The volume per atom of Cs2SnI6 (Fm-3m) depends on the isotropic strain. The aim is a value of 42.5 Å³, within 0.1 Å³. The runs use PBEsol in the unnamed code. Calculations are available only at -1.95, -0.24, 0 and +5.47 %.

The search starts at 0 %. The result is 42.8 Å³. A result that is too high calls for a change of setting. The change is chosen because a stretched lattice has more volume per atom. -1.95 % is taken next. It yields 40.4 Å³.

The last two runs define a straight line. It meets the target at about -0.24 %. The next run is at -0.24 %, the nearest available setting, and gives 42.5 Å³. The result matches the target of 42.5 Å³ within the tolerance. No further run is needed.